Which of 13 films that contain zirconium has a density of states near the Fermi level of 1.39 states/eV per atom within 0.04 states/eV per atom? Candidates calculated in turn with PBEsol using VASP 6.6.1.

Mean nearest-neighbour distance for each candidate, from earlier calculations:

```json
[
  {"candidate": "ZrTaSi4(110)", "crystal structure": "–", "film": "7 Å, Ta at the surface", "mean nearest-neighbour distance (Å)": 2.5010},
  {"candidate": "Zr2VN3(010)", "crystal structure": "Immm", "film": "6.7 Å", "mean nearest-neighbour distance (Å)": 2.1237},
  {"candidate": "ZrHfAu(001)", "crystal structure": "–", "film": "12 Å, Zr at the surface", "mean nearest-neighbour distance (Å)": 2.9110},
  {"candidate": "ZrHf2CN2(110)", "crystal structure": "I4mm", "film": "4.5 Å", "mean nearest-neighbour distance (Å)": 2.1946},
  {"candidate": "ZrHf3CN(010)", "crystal structure": "Amm2", "film": "7.5 Å", "mean nearest-neighbour distance (Å)": 2.2087},
  {"candidate": "ZrHfZn(110)", "crystal structure": "I4mm", "film": "6.8 Å", "mean nearest-neighbour distance (Å)": 2.7836},
  {"candidate": "MgZr3(111)", "crystal structure": "Cu3Au type", "film": "10.2 Å", "mean nearest-neighbour distance (Å)": 2.9990},
  {"candidate": "ZrVC2(001)", "crystal structure": "–", "film": "8 Å, Zr at the surface", "mean nearest-neighbour distance (Å)": 2.0490},
  {"candidate": "ZrTi(111)", "crystal structure": "–", "film": "10 Å, Ti at the surface", "mean nearest-neighbour distance (Å)": 2.8782},
  {"candidate": "ZrMo2N3(010)", "crystal structure": "Cmc2_1", "film": "7.5 Å", "mean nearest-neighbour distance (Å)": 2.1202},
  {"candidate": "ZrCo2Sn(110)", "crystal structure": "Heusler", "film": "8.8 Å", "mean nearest-neighbour distance (Å)": 2.5585},
  {"candidate": "ZrHfSi2(010)", "crystal structure": "Pmc2_1", "film": "15.7 Å", "mean nearest-neighbour distance (Å)": 2.5602},
  {"candidate": "ZrHfC2(100)", "crystal structure": "P4/nmm", "film": "4.9 Å", "mean nearest-neighbour distance (Å)": 2.2592}
]
```

The choice of candidates relies on earlier results for films that contain zirconium, in which a larger mean nearest-neighbour distance has mostly come with a higher density of states near the Fermi level.

Began with ZrVC2(001), which gives 0.48 states/eV per atom.

To bring the result up, ZrTi(111) is calculated next, with a larger mean nearest-neighbour distance of 2.8782 Å. It gives 1.61 states/eV per atom.

A line through the last two points gives mean nearest-neighbour distance near 2.7168 Å. ZrHfZn(110), at 2.7836 Å, is nearest. Result 1.02 states/eV per atom.

After three runs, the search ends here. Judging by the results to date and the rule used to choose candidates, the mean nearest-neighbour distance of the wanted crystal should lie between 2.7836 Å and 2.8782 Å, but no remaining candidate has a mean nearest-neighbour distance in that interval. The nearest was ZrTi(111), with 1.61 states/eV per atom.